Task: find which of 14 crystals of space group P6_3/mmc had a shear modulus of 39.2 GPa, within 3.0 GPa. The shear modulus was calculated with PBE in GPAW 26.7.0, one candidate at a time. For each candidate the formation energy had been calculated before. The table gives these values.

\begin{tabular}{lr}
\hline
candidate & formation energy (eV/atom) \\
\hline
BaAgBi & -0.678 \\
BaAl2P2 & -0.679 \\
Li3As & -0.716 \\
Na3Sb & -0.441 \\
CdSe & -0.522 \\
Na3As & -0.421 \\
NaNbS2 & -1.258 \\
YN & -1.630 \\
HfC & -0.715 \\
Nb2BP & -0.882 \\
Na3P & -0.357 \\
Li3Sb & -0.640 \\
SrReH9 & -0.255 \\
ScSb & -0.741 \\
\hline
\end{tabular}

Previous results for crystals of space group P6_3/mmc had shown that the shear modulus was mostly lower where the formation energy was higher. This was used to pick candidates.

The first crystal calculated was Na3P, with a result of 14.3 GPa. The last result was below the target. Next was BaAgBi, chosen for its lower formation energy of -0.678 eV/atom, and it gave 21.5 GPa. Fitting a straight line to the last two results pointed to a formation energy of about -1.467 eV/atom. Next was YN, with -1.630 eV/atom, the nearest available. Result: 52.7 GPa. A straight line through the last two results put the target at a formation energy of about -1.218 eV/atom. Of those left, NaNbS2 came nearest (-1.258 eV/atom) and gave 49.2 GPa. To bring the value down toward the target, a higher formation energy was tried: Nb2BP, at -0.882 eV/atom, which gave 139.5 GPa. Against the rule of thumb, the value for Nb2BP moved further from the target. So the formation energy was not the only factor, and the search continued. Since the value was too high, the next candidate needed a higher formation energy. BaAl2P2, at -0.679 eV/atom, was run and gave 39.9 GPa. That matched the target of 39.2 GPa within the tolerance, and the search among crystals stopped here.